Selecting a crystal from crystals of space group Amm2 by its effective hole mass

Among 11 crystals of space group Amm2, we seek one whose effective hole mass equals 0.358 mₑ within 0.040 mₑ, evaluating the candidates one after another with PBE in the unnamed plane-wave code. The minimum direct gap of each candidate is known from earlier calculations and is listed in the following table.

| candidate | minimum direct gap (eV) |
|---|---|
| RbLuTi2O6 | 2.99 |
| SiPN3 | 1.55 |
| MgBe3O4 | 5.29 |
| NaLuTi2O6 | 2.94 |
| GePN3 | 1.07 |
| SnPN3 | 1.36 |
| MgZnSi4O10 | 4.29 |
| SrPbBi4O8 | 1.43 |
| ScNbPb2O6 | 2.87 |
| Hf2SnPbO6 | 2.51 |
| Zn3CdSeS3 | 1.01 |

The choice of candidates was guided by earlier results for crystals of space group Amm2, in which a larger minimum direct gap mostly came with a larger effective hole mass.

For the first candidate, Hf2SnPbO6, the calculation gives 0.627 mₑ. This is too high, so a crystal with a smaller minimum direct gap comes next: SrPbBi4O8, whose minimum direct gap is 1.43 eV. It gives 1.030 mₑ. The result for SrPbBi4O8 runs against the rule of thumb and away from the target, indicating that the minimum direct gap does not fully determine it. The search proceeds. To bring the result down, we choose a crystal with a smaller minimum direct gap, Zn3CdSeS3 at 1.01 eV, which gives 0.336 mₑ. Since this result lies within the tolerance, the crystal is the one sought, and no further candidates were needed.